The aim is to find, among 11 crystals that contain silicon, a crystal whose minimum direct gap is 1.739 eV to within 0.100 eV. Candidates were calculated one after another using rVV10 in the unnamed plane-wave code. The following table gives the previously known mean atomic mass for every candidate.

| candidate | structure | mean atomic mass (u) |
|---|---|---|
| GeSiC2 | P-6m2 | 31.2 |
| SiO2 | fluorite | 20.0 |
| SiSe2 | C222_1 | 62.0 |
| SiO2 | P6_3/mmc | 20.0 |
| SiHCl2 | P2_1/c | 25.0 |
| SiSe2 | CdI2 type | 62.0 |
| CaAlSiH | P3m1 | 24.0 |
| Si7GeC8 | P3m1 | 22.8 |
| ScSiTe3 | P-31m | 91.2 |
| SiBiTe3 | R-3 | 124.0 |
| SiPS3 | Pc | 31.0 |

Among crystals that contain silicon, a higher mean atomic mass has in earlier results mostly gone together with a smaller minimum direct gap, and the search makes use of this.

Starting with Si7GeC8, the result is 3.470 eV. The value lies above the target. SiSe2 (C222_1), whose mean atomic mass is higher at 62.0 u, is therefore calculated next and gives 1.712 eV. This is the crystal that was looked for, and the search concludes after two runs.